## Searching single layers for a target in-plane Young's modulus

Among 11 single layers, one with an in-plane Young's modulus of 13 N/m is sought, within 1 N/m. The candidates are calculated one by one with PET-OMAD-S in UPET 0.3.1. The following values of the mean nearest-neighbour distance were calculated earlier. There is one per candidate.

```
candidate  mean nearest-neighbour distance (Å)
Si                                      2.2393
Ga2SeS                                  2.3961
Zn2PCl                                  2.3208
Bi2TeSe2                                2.9588
PbClF                                   2.6807
ZrSe2                                   2.6744
BiSbTe2Se                               2.9963
SnI2                                    3.1594
PbIF                                    2.8071
PbBrF                                   2.7317
GaInS2                                  2.4318
```

Earlier results for single layers show a trend. Those with a larger mean nearest-neighbour distance mostly have a lower in-plane Young's modulus. This trend guides the choice of candidates.

The first candidate is Si. Its in-plane Young's modulus comes out as 70 N/m.

The last result is too high. A larger mean nearest-neighbour distance should help, so SnI2 (3.1594 Å) is calculated. It gives 13 N/m.

This crystal is the one that was searched for.